Calculations with MS0 in VASP are used to identify the pressure that brings the mean nearest-neighbour distance of AgPN2 (I-42d) to 1.8178 Å, within 0.0020 Å. Only the settings 0, 4, 8, 12 and 16 GPa are accessible to calculation.

The search begins at 0 GPa, where the result is 1.8278 Å. The result so far is too high. The relation that pressure usually brings the atoms closer together determines the side on which the search continues, and the calculation at 4 GPa yields 1.8166 Å. This result meets the target of 1.8178 Å: at 4 GPa, the value is 1.8166 Å. The search required two runs in total. Interpolating between the calculated points, the target of exactly 1.8178 Å would be reached at approximately 3.57 GPa.